For ZrHf3N4 (C2/m), we seek the strain along [001] under uniaxial stress at which the transverse strain comes to -0.3 % within 0.1 %, using PBEsol calculations in VASP. Calculations are available only at -2, -1, +1 and +2 %, so the answer must be chosen from these settings.

At -2 %, the starting point, the result is 0.6 %.

Because a crystal that is stretched in one direction usually shrinks across it, a value that is too high calls for a move to -1 %. That setting gives 0.3 %.

A straight line through the last two runs reaches the target near +1.0 %. The nearest available setting, +1 %, gives -0.3 %.

The result is within the tolerance, which ends the search after three runs.